## Ionisation energy of GaAlAs2 (R3m) as a function of thickness of a film with (11-20) faces

The thickness of a film with (11-20) faces at which the ionisation energy of GaAlAs2 (R3m) reaches 5.13 eV, within 0.01 eV, is sought by calculations with PBE in VASP. The available settings are limited to 4.1, 6.1, 8.1 and 10.2 Å.

A value of 5.17 eV results from the initial run at 8.1 Å. The value lies above the target. To establish the direction, a further run is made at 4.1 Å, which gives 5.42 eV. The change moved away from the target. The next run is therefore made on the other side, at 10.2 Å, giving 5.13 eV. The result is close enough to 5.13 eV, so the search is ended. In total, three runs were made.